This search goes through 10 crystals of space group R32 that contain oxygen to find one with a band gap of 4.23 eV within 0.07 eV. Candidates are calculated one by one using LDA in GPAW. Before running these calculations, we relaxed all structures with r2SCAN.

Before starting, here is the mean atomic mass of every candidate, taken as known.

| candidate | mean atomic mass (u) |
|---|---|
| CaHfAl2O6 | 37 |
| ZrIn2PbO6 | 62 |
| SiO2 | 20 |
| BaAl2B2O7 | 27 |
| LaYAl2O6 | 38 |
| BaZrAl2O6 | 38 |
| ScGaO3 | 33 |
| SrAl2B2O7 | 23 |
| ScInO3 | 42 |
| SrHfAl2O6 | 42 |

For crystals of space group R32 that contain oxygen, earlier results suggest that the mean atomic mass and the band gap move in opposite directions: a higher mean atomic mass mostly means a smaller band gap. The choice of candidate follows this rule.

Our first candidate, ZrIn2PbO6, gives a band gap of 1.76 eV.

The value is below the target, so we go to a lower mean atomic mass. BaZrAl2O6, with 38 u, gives 3.01 eV.

Since the result is too low, the next candidate should have a lower mean atomic mass. We take BaAl2B2O7 (27 u) and get 4.55 eV.

A linear estimate from the last two results points to a mean atomic mass of roughly 29 u. The closest candidate left is ScGaO3, at 33 u, which gives 3.80 eV.

After four runs, the search ends without a match. Going by the results so far and the rule we used to choose candidates, the crystal we want should have a mean atomic mass between 27 u and 33 u, but none of the untried candidates falls in that range. The closest result was the one for BaAl2B2O7, at 4.55 eV.